# Screening crystals of space group Imm2 for a chosen Fermi velocity

Question: which of the 13 crystals of space group Imm2 has a Fermi velocity of 2.2 ×10⁵ m/s, within 0.1 ×10⁵ m/s? I calculate the Fermi velocity with PBEsol in FLEUR MaX-R8.1, one candidate at a time. I did not relax the structures with the method used for these numbers. They were relaxed with PBE first.

For all candidates the mean atomic mass is known beforehand, as listed here:

| candidate | mean atomic mass (u) |
|---|---|
| TaWN2 | 98 |
| AlWN2 | 60 |
| TaNbP2 | 84 |
| FeCoNi | 58 |
| TaNbC2 | 74 |
| TaNbAsP | 95 |
| WMoN2 | 77 |
| VNiPt | 102 |
| Ti3Nb | 59 |
| CoIrRu | 117 |
| CrWN2 | 66 |
| Ti2SeS | 52 |
| VWN2 | 66 |

In earlier results for crystals of space group Imm2, mean atomic masses and Fermi velocities mostly rise together, a higher mean atomic mass with a higher Fermi velocity. That guides which candidate I try.

The first crystal I calculate is Ti3Nb, with a Fermi velocity of 2.6 ×10⁵ m/s. Too high. I switch to a lower mean atomic mass, choosing Ti2SeS at 52 u: 2.2 ×10⁵ m/s. That is the one. I stop here.